Search over biaxial strain in the (001) plane for a target mean nearest-neighbour distance of NiPtSi2 (Pmc2_1)

The question addressed is at which biaxial strain in the (001) plane the mean nearest-neighbour distance of NiPtSi2 (Pmc2_1) reaches 2.293 Å, within 0.001 Å. This is answered by r2SCAN calculations in the unnamed plane-wave code. Runs are possible at -2.25, -1.5, -0.75 and 0 % and at no other settings.

A first run was made at 0 %, giving 2.316 Å.

Because stretching a crystal usually moves its atoms apart, a value that is too high indicates on which side the next setting should lie. The run is therefore made with -0.75 %. It gives 2.308 Å.

According to a straight line through the last two points, the target lies at about -2.16 %. A run at the nearest setting, -2.25 %, yielded 2.293 Å.

The tolerance is met, so the search is ended here.